### Searching crystals that contain copper for a target maximum zone-centre phonon frequency without LO shift

To find a crystal among 13 crystals that contain copper with a maximum zone-centre phonon frequency without LO shift of 839 cm⁻¹ to within 20 cm⁻¹, sequential LDA calculations were carried out in SIESTA 5.4.2.

Earlier calculations had provided the mean nearest-neighbour distance for every candidate, as summarised in the following table.

| candidate | structure | mean nearest-neighbour distance (Å) |
|---|---|---|
| CaCuSeO | Pmmm | 2.252 |
| AlCuPt | half-Heusler | 2.447 |
| CuAuPd4Sn2 | Pmmm | 2.757 |
| Zn3CuSn2 | Pmm2 | 2.559 |
| NaCuS | P4/nmm | 2.525 |
| AlCuAgPt | Pmmm | 2.616 |
| CaCuO2 | P4/mmm | 2.035 |
| CdCuSb | half-Heusler | 2.680 |
| InCuPI | I2_12_12_1 | 2.404 |
| AlCuO2 | R3m | 1.808 |
| Cu2ZnSnSe4 | I-42m | 2.416 |
| Cu2O | antifluorite | 2.167 |
| CuSiN2 | P-6m2 | 1.766 |

Previous results on crystals that contain copper showed the mean nearest-neighbour distance and the maximum zone-centre phonon frequency without LO shift mostly moving in opposite directions, those with a larger mean nearest-neighbour distance having a lower maximum zone-centre phonon frequency without LO shift. This guided the search. The calculation for InCuPI, the first candidate, yielded 377 cm⁻¹. Since the value fell short of the target, the next candidate was chosen with a smaller mean nearest-neighbour distance. The calculation for CuSiN2 (1.766 Å) yielded 836 cm⁻¹. This crystal was accordingly the one sought, and no further candidates were examined after two runs.